**Screening crystals that contain aluminium by minimum direct gap**

The task: among 9 crystals that contain aluminium, find one with a minimum direct gap of 0.849 eV, within 0.090 eV. Each candidate is calculated in turn with r2SCAN+rVV10 in VASP. Before these calculations, the crystal structures had been relaxed with another method, PBEsol. For every candidate, the mean atomic mass is known in advance:

| candidate | structure | mean atomic mass (u) |
|---|---|---|
| TaAlO4 | C2/m | 45.3 |
| AlIn2Sb2As | Imm2 | 95.8 |
| AlIn3SbP3 | Pmm2 | 73.3 |
| AlGaIn2Sb4 | I-4 | 101.7 |
| InAlN2 | R-3m | 42.5 |
| YSc2AlN4 | Cm | 32.7 |
| Al5GaAs6 | Pmm2 | 54.5 |
| AlGaIn2N4 | P3m1 | 47.8 |
| Al6Sb2AsP3 | Pm | 47.8 |

The choice is guided by earlier results. In crystals that contain aluminium, a higher mean atomic mass mostly comes with a smaller minimum direct gap.

We start with AlGaIn2Sb4. The result is 0.672 eV. This falls short. A lower mean atomic mass should help, so AlIn3SbP3 is tried. Its mean atomic mass is 73.3 u, its result 0.902 eV. This is within the tolerance. It is the crystal we were looking for.